I want to find the strain along [11-20] under uniaxial stress at which the maximum zone-centre phonon frequency without LO shift of C (R-3m) reaches 1587.19 cm⁻¹, within 3.00 cm⁻¹, using rVV10 calculations in VASP. For this, I am restricted to runs at -1, -0.5, 0, +0.5 and +1 %.

At 0 % the result is 1563.67 cm⁻¹. Too low. With a single point I cannot tell the direction, so I tried -1 % as well and got 1595.45 cm⁻¹. The results at -1 % and 0 % bracket the target. I ran -0.5 % between them and got 1579.70 cm⁻¹. End of search, no setting found. The results for the neighbouring settings -1 % and -0.5 % bracket 1587.19 cm⁻¹, yet both miss the tolerance. Best is -0.5 %, giving 1579.70 cm⁻¹. By linear interpolation the target would sit near -0.74 %.